Which of 11 films with (110) faces has an ionisation energy of 3.79 eV, within 0.10 eV? This was determined by calculating the ionisation energy of one candidate at a time in the unnamed code with r2SCAN.

For each candidate, band gap is already known from earlier calculations and is listed here:

| candidate | crystal structure | film | band gap (eV) |
|---|---|---|---|
| ThCl4(110) | I4_1/amd | 11.9 Å | 4.091 |
| LaNiBi(110) | half-Heusler | 4.7 Å | 0.750 |
| LaH3(110) | Fm-3m | 9.7 Å | 1.033 |
| ScN(110) | zinc blende | 6.8 Å | 1.887 |
| MgVO3(110) | Cmcm | 14.0 Å | 1.361 |
| LaTaO4(110) | Cmc2_1 | 7.6 Å | 4.423 |
| ThPdSn(110) | half-Heusler | 14.2 Å | 0.161 |
| In2GeTe(110) | I-42d | 4.5 Å | 1.515 |
| In5Sb3P2(110) | – | 12 Å, P at the surface | 0.479 |
| PaYO4(110) | I4_1/amd | 7.5 Å | 3.318 |
| SnSeS(110) | Imma | 5.4 Å | 1.269 |

Since earlier results for films with (110) faces show that a higher ionisation energy is mostly found together with a larger band gap, the candidates were chosen accordingly.

1. A first calculation for LaTaO4(110) yields 5.97 eV.
2. To bring the result down, ScN(110) was tried, having a smaller band gap of 1.887 eV. It gives 3.74 eV.

This crystal meets the tolerance and is the one that was looked for.